Target: a transverse strain of -0.24 % for Si2Ge (P-3m1), within 0.06 %. To get there, the strain along [1-100] under uniaxial stress is changed and each run is calculated in LAMMPS 22 Jul 2025 with Tersoff. Runs can be done only at -2.4, -1.2, +1.2 and +2.4 %.

At -1.2 % the result is 0.29 %.

Current value too high. As a crystal that is stretched in one direction usually shrinks across it, +2.4 % is the setting to try now. It gives -0.54 %.

Drawing a straight line through the two latest results points to roughly +1.1 %. At +1.2 %, the nearest setting, the value is -0.28 %.

Close enough to -0.24 %. Stopped after three runs.